12 point defects in crystals that contain carbon are candidates. Target defect formation energy: -2.01 eV, within 0.30 eV. Each is calculated in turn with MACE-MPA-0 in MACE.

Outward shift of the neighbours for each candidate, from earlier calculations:

| candidate | crystal structure | defect | mean outward shift of neighbours (Å) |
|---|---|---|---|
| Si2Pb3C | I-4m2 | Pb vacancy (next to 4 Si), cell of 29 atoms | -1.16 |
| TaW2Mo2C5 | P3m1 | W vacancy (site 1 of 2), cell of 39 atoms | 0.05 |
| NbSi3C4 | P3m1 | Si vacancy (site 1 of 3), cell of 31 atoms | 0.21 |
| TaNbW2C4 | P3m1 | C vacancy (next to 3 Nb and 3 W), cell of 31 atoms | 0.06 |
| Si3GeC2 | C2 | C-on-Ge antisite, cell of 36 atoms | -0.35 |
| In2CO | R3m | In vacancy (next to 1 C and 3 O), cell of 27 atoms | 0.42 |
| Si3GeSnC3 | P3m1 | Si-on-Sn antisite, cell of 32 atoms | -0.22 |
| Li2CO3 | C2/c | Li vacancy, cell of 35 atoms | 0.16 |
| WSiC2 | P3m1 | C vacancy (next to 1 Si and 3 W), cell of 35 atoms | 0.04 |
| Al3InC3 | P-6m2 | Al-on-In antisite, cell of 28 atoms | -0.21 |
| ZrSiC2 | P3m1 | Zr vacancy (site 1 of 3), cell of 35 atoms | -0.11 |
| Hf6Al2CN | C2/m | Hf vacancy (next to 1 C and 1 N), cell of 29 atoms | 0.05 |

The choice is guided by earlier results for point defects in crystals that contain carbon: where the outward shift of the neighbours is larger, the defect formation energy is mostly higher. First candidate: the C vacancy in TaNbW2C4, defect formation energy 0.28 eV. This is too high, so a crystal with a smaller outward shift of the neighbours is taken next: the Si-on-Sn antisite in Si3GeSnC3, whose outward shift of the neighbours is -0.22 Å. It gives -1.87 eV. This is the crystal sought, found after two runs.